For ZnS (wurtzite), the density should reach 4.136 g/cm³, within 0.007 g/cm³. The biaxial strain in the (0001) plane needed is found with Stillinger-Weber in LAMMPS. Calculations are available only at -2, -1, 0, +1 and +2 %.

A first run at 0 % yields 4.096 g/cm³. So far the result is too low, and stretching a crystal usually lowers its density. The search therefore continues with −2 %, giving 4.162 g/cm³. By a straight line through the last two points the target lies at about −1.2 %. The run at −1 %, nearest to it, gives 4.131 g/cm³. The result is within the tolerance, and no further run is needed.

The complete set of runs, in chronological order, is given in the table.

| strain (%) | density (g/cm³) |
|---|---|
| 0 | 4.096 |
| −2 | 4.162 |
| −1 | 4.131 |